Which of 14 crystals that contain tantalum has a mean nearest-neighbour distance of 2.51 Å, within 0.03 Å? To find out, we calculate the mean nearest-neighbour distance for one candidate after another with rev-vdW-DF2 in VASP 6.6.1. The mean atomic mass is already known for every candidate and is listed below.

```
candidate	structure	mean atomic mass (u)
TaSiC2	P3m1	58.26
TaWMo2Se8	P-6m2	99.04
TaW3SeS7	P3m1	86.32
TaNbN2	Imm2	75.47
TaCrS4	P-6m2	60.20
TaGe2Sb	P3m1	111.99
TaNbTe2Se2	P-6m2	114.50
TiTaTe2Se2	P3m1	106.99
TaPb2SbO6	Pmm2	81.31
TaMoTe2S2	P3m1	99.37
TaMoSe3S	P3m1	90.98
Ta5Mo	Cmmm	166.78
TiTaSnS6	R3	59.99
TaWP2I2	P-6m2	113.42
```

For crystals that contain tantalum, earlier results suggest that the mean atomic mass and the mean nearest-neighbour distance mostly rise together, so those with a higher mean atomic mass tend to have a larger mean nearest-neighbour distance. This guides the choice.

1. The first candidate is TaPb2SbO6, and its mean nearest-neighbour distance comes out as 2.07 Å.
2. Below target. The next choice is TaNbTe2Se2, with a higher mean atomic mass of 114.50 u. Its result is 2.71 Å.
3. Fitting a straight line through the two most recent results gives a mean atomic mass of about 104.13 u, and the nearest remaining candidate, TiTaTe2Se2 at 106.99 u, yields 2.66 Å.
4. From a straight line through the previous two points, the target should correspond to a mean atomic mass near 84.46 u. TaW3SeS7, with 86.32 u, is the closest candidate left and comes out at 2.44 Å.
5. The linear estimate from the last two results is a mean atomic mass of about 92.90 u, so we take TaMoSe3S, whose mean atomic mass of 90.98 u is nearest among those left. It gives 2.53 Å.

With this result the search is complete, as this crystal is the one we set out to find.